Which of 10 crystals that contain sulfur has an effective hole mass of 0.342 mₑ, within 0.030 mₑ? The effective hole mass is calculated with revPBE in FLEUR for one candidate at a time. The structures were taken from an earlier relaxation with PBE. Earlier calculations give the band gap of each candidate, listed in the following table.

| candidate | structure | band gap (eV) |
|---|---|---|
| LaTlSeS | R3m | 1.99 |
| Li8S3O | Pm-3m | 3.14 |
| Li8SeS3 | Pm-3m | 3.21 |
| Ca2CdHgS4 | P3m1 | 0.97 |
| LuTlSeS | R3m | 1.19 |
| Na8SeS3 | Pm-3m | 2.49 |
| SrCuBiS3 | Cmcm | 1.53 |
| YTlSeS | R3m | 1.48 |
| ZnS | zinc blende | 2.14 |
| Zn2CdHgS4 | P3m1 | 0.80 |

For crystals that contain sulfur, earlier results indicate that the band gap and the effective hole mass mostly rise together: a larger band gap tends to accompany a larger effective hole mass. The choice of candidates follows this. First, Li8S3O is calculated, giving an effective hole mass of 0.811 mₑ. The result lies above the target. The search therefore moves to Na8SeS3, whose band gap is smaller at 2.49 eV, and obtains 0.992 mₑ. With Na8SeS3, the result moved away from the target. The band gap is therefore not all that counts, and further candidates are needed. To bring the value down, the next candidate is SrCuBiS3, with a smaller band gap of 1.53 eV. Its result is 2.652 mₑ. The calculation for SrCuBiS3 did not bring the result closer to the target, which shows that factors other than the band gap play a part. The search goes on. Because the result is too high, Zn2CdHgS4 is calculated next. Its band gap of 0.80 eV is smaller, and it yields 0.361 mₑ. This is the crystal that was looked for, and the search ends.